The biaxial strain in the (001) plane at which RuO2 (rutile) attains a prescribed density

At which biaxial strain in the (001) plane does the density of RuO2 (rutile) come to 7.193 g/cm³, within a tolerance of 0.020 g/cm³? Calculations with GFN1-xTB, carried out in tblite 0.8.0, are used to answer this. Runs were possible at -3.6, -2.4, -1.2 and 0 % only, and the discussion below is confined to these settings.

At -3.6 %, the initial calculation yields a value of 7.324 g/cm³.

At -1.2 %, the calculation gives 7.089 g/cm³. This setting was selected because the preceding value was too high and because stretching a crystal usually lowers its density.

The straight line defined by the last two results crosses the target at roughly -2.3 %. The run at -2.4 %, the nearest setting, gives 7.205 g/cm³.

With this result, the target of 7.193 g/cm³ is met within the tolerance, and the search concludes after three runs.